At which number of layers does the minimum direct gap of SnO2 (P6_3mc) come to 1.782 eV, within 0.070 eV? Calculations with rev-vdW-DF2 in VASP give the answer. Calculations are available only at the following settings: 1, 2, 3 and 5 layers.

A first calculation at 3 layers yields 2.120 eV. That is too high, and one run alone does not show which way to go, so a second run is made at 5 layers. It gives 1.742 eV. Since this is within the tolerance, the search is complete.